At which biaxial strain in the (0001) plane does the phonon-limited electron mobility at 300 K of Zn2SeS (P3m1) come to 457.76 cm²/(V s), within 3.00 cm²/(V s)? Calculations with PBEsol in Quantum ESPRESSO answer this. For the mobility, the bands were fitted to HSE06 in VASP, and the electron–phonon couplings come from a GGA in Quantum ESPRESSO. Runs can only be set up at the following settings: -0.8, 0, +0.8 and +1.6 %.

The first run, at 0 %, gives 492.93 cm²/(V s). At this point the result is too high, but one run cannot show the direction. A second run at -0.8 % yields 511.86 cm²/(V s). The last two runs, joined by a straight line, point to about +1.49 %. At +1.6 %, the nearest setting available, the result is 455.91 cm²/(V s). That is close enough to 457.76 cm²/(V s) to lie within the tolerance, so the search stops after three runs.